For ZrHfS4 (P2/m), the biaxial strain in the (100) plane is changed until the effective hole mass is 0.627 mₑ, within 0.004 mₑ. All runs are done with PBE in Quantum ESPRESSO 7.5. The crystal structures were relaxed beforehand with another method, PBE+D3(BJ). Only the values -2, -1, 0, +1 and +2 % can be sampled in the calculations.

At 0 %, the first run gives 0.638 mₑ. The result is above the target. A single run cannot show the direction, so the next run is at −1 %. It gives 0.617 mₑ. None of the available settings fits. The target of 0.627 mₑ lies between the results of the neighbouring settings −1 % and 0 %. Neither is close enough. The best is −1 %, which gives 0.617 mₑ. By a straight line, the target would be reached at about −0.5 %.